Searching crystals of space group Immm that contain oxygen for a wanted band gap

The search covers 9 crystals of space group Immm that contain oxygen. Target: a band gap of 3.8 eV, within 0.2 eV. Each run is one HSE06 calculation in the unnamed plane-wave code for one candidate. The mean atomic mass is already known for each candidate. The table lists it.

```
candidate  mean atomic mass (u)
Y2TaP3O                      67
TaAl2N3O                     42
Y2TaN3O                      60
WSi3O8                       33
Sr2MnO3                      46
SiSnPb2O8                    57
Y2TaAs3O                     86
Ba2CuO3                      64
SiGe2SnO8                    35
```

Earlier results for crystals of space group Immm that contain oxygen show that a higher mean atomic mass mostly goes with a smaller band gap. This guides the choice.

1. We calculate Y2TaAs3O first. It gives 0.0 eV.
2. This is too low. So the next crystal should have a lower mean atomic mass. We take Sr2MnO3, with mean atomic mass 46 u. It gives 0.0 eV.
3. Too low. We move to a lower mean atomic mass and pick SiGe2SnO8, whose mean atomic mass is 35 u. This gives 4.2 eV.
4. Since the result is too high, we choose a crystal with a higher mean atomic mass. This is TaAl2N3O, at 42 u. Its result is 0.0 eV.

The search ends here without a match. The results so far and the search rule place the wanted mean atomic mass between 35 u and 42 u. No untried candidate falls in that range. The closest result is that of SiGe2SnO8, at 4.2 eV.